Identifying, among crystals of space group C2/m, a crystal with a specified density

The search covers 14 crystals of space group C2/m, of which one with a density of 4.710 g/cm³, to within 0.200 g/cm³, is required. Each candidate is calculated individually with PBEsol in Quantum ESPRESSO.

The table below gives the mean atomic mass of every candidate, which is known in advance.

\begin{tabular}{lr}
\hline
candidate & mean atomic mass (u) \\
\hline
Mn5S8 & 40.86 \\
LiAg7O4 & 68.84 \\
Ge2Sn & 87.99 \\
Nb2WMo2 & 112.31 \\
Fe5Co2 & 56.73 \\
Ca2Mn3O8 & 28.69 \\
TaNb4As5 & 92.72 \\
Al4CuRh & 45.73 \\
ScGaO3 & 32.54 \\
HfTi3O8 & 37.51 \\
Al3Cu & 36.12 \\
HfTiNb2C4 & 57.53 \\
Li4BrCl3 & 26.75 \\
VMnSi4 & 36.37 \\
\hline
\end{tabular}

The choice is guided by a trend in earlier results for crystals of space group C2/m: those with a higher mean atomic mass mostly show a higher density.

1. The search begins with Nb2WMo2, whose density is calculated to be 11.565 g/cm³.
2. The result lies above the target. A candidate with a lower mean atomic mass is therefore selected, namely Al3Cu, at 36.12 u, and its calculation yields 4.088 g/cm³.
3. A straight line through the last two results places the target at a mean atomic mass of about 42.46 u. Of the remaining candidates, Mn5S8 comes closest, with 40.86 u, and gives 4.659 g/cm³.

Mn5S8, at 4.659 g/cm³, satisfies the target of 4.710 g/cm³, so no further candidates need be calculated.